# Band gap across crystals of space group C2/m: finding a suitable candidate

This search covers 8 crystals of space group C2/m. The goal is a band gap of 0.9 eV within 0.1 eV, and candidates are calculated one after another using r2SCAN in VASP. Structural relaxation was done separately, with rev-vdW-DF2, ahead of the calculations reported here. We already have the mean atomic mass for all candidates, as listed here.

```
candidate	mean atomic mass (u)
MnPTe3	93.74
ZrHfBr4Cl2	82.53
MnPO3	26.78
CdSn3O4	66.57
MnPS3	36.42
AlBN2	16.45
MnPSe3	64.56
AlBP2	24.93
```

Among crystals of space group C2/m, a higher mean atomic mass has mostly gone with a smaller band gap in earlier results, and this guides which candidate to try next. We start with MnPTe3. It gives 0.0 eV. That is below the target, so the next candidate should have a lower mean atomic mass: CdSn3O4, whose mean atomic mass is 66.57 u. It gives 0.9 eV. This crystal falls within the tolerance of the target, so the search ends with it.